The task was to identify which of 9 crystals that contain aluminium has a formation energy of -1.12 eV/atom within 0.03 eV/atom. The formation energy was computed successively for individual candidates with PET-OMat-S in UPET. As a starting point, the table below lists the mean nearest-neighbour distance of each candidate as obtained in earlier calculations.

\begin{tabular}{lrr}
\hline
candidate & structure & mean nearest-neighbour distance (Å) \\
\hline
Al3Cu2Pt & P4/mmm & 2.6221 \\
Sc2Al3InN6 & Cm & 2.0803 \\
LuAl3 & P6\_3/mmc & 2.8394 \\
Al8Pt3Ru5 & Pm-3m & 2.5827 \\
ScAl5N6 & R3 & 1.9164 \\
Al4NiCuRhRu & Pm & 2.5444 \\
AlGa3SbAs2P & Cm & 2.4736 \\
Al4SbAsP2 & Amm2 & 2.4472 \\
EuAl3Ga & I4mm & 2.7207 \\
\hline
\end{tabular}

For crystals that contain aluminium, earlier results indicate that the formation energy is mostly higher where the mean nearest-neighbour distance is larger. The search made use of this relation.

The search started with EuAl3Ga, whose formation energy comes out as -0.37 eV/atom. To lower the result, we selected a crystal with a smaller mean nearest-neighbour distance: Sc2Al3InN6, at 2.0803 Å. Its calculation yields -1.12 eV/atom. This crystal thus satisfies the target of -1.12 eV/atom within the tolerance and is the one sought.